# Screening crystals of four elements for a target elastic constant C11

Which of these 15 crystals of four elements comes to an elastic constant C11 of 191.57 GPa within 10.00 GPa? Candidates are taken one at a time, with PET-OMat-S calculations in UPET.

For each candidate, the mean nearest-neighbour distance from previous calculations is listed below.

| candidate | structure | mean nearest-neighbour distance (Å) |
|---|---|---|
| ZnCd7Te4S4 | R3m | 2.6328 |
| NiCuRhRu | F-43m | 2.5605 |
| MgTi2CoO6 | R3 | 1.9178 |
| Sr2PdWO6 | Fm-3m | 2.1537 |
| Cs4CrPtF12 | R-3m | 2.2150 |
| Ti2MnSnO6 | R3 | 1.9689 |
| InNiCuPd | F-43m | 2.6686 |
| Mg2WGeO6 | R3 | 2.0068 |
| ScTiBi2O6 | R3 | 2.0857 |
| Sr2FeTeO6 | Fm-3m | 2.1420 |
| Na4BN2Cl | P4/mmm | 2.0867 |
| Al6CoNi4Pt | P4/mmm | 2.5096 |
| YSc2Al2N5 | R3m | 2.1885 |
| Ga3InSb2As2 | P3m1 | 2.6002 |
| InAgAuPd | P3m1 | 2.8047 |

The choice is steered by earlier results for crystals of four elements, in which mean nearest-neighbour distance and elastic constant C11 mostly move in opposite directions, a larger mean nearest-neighbour distance going with a lower elastic constant C11.

We begin with Mg2WGeO6. Its elastic constant C11 is calculated as 213.62 GPa.

As the result is above the target, the next candidate should have a larger mean nearest-neighbour distance. ScTiBi2O6, at 2.0857 Å, comes out at 197.38 GPa.

This crystal is the one sought, and the search ends.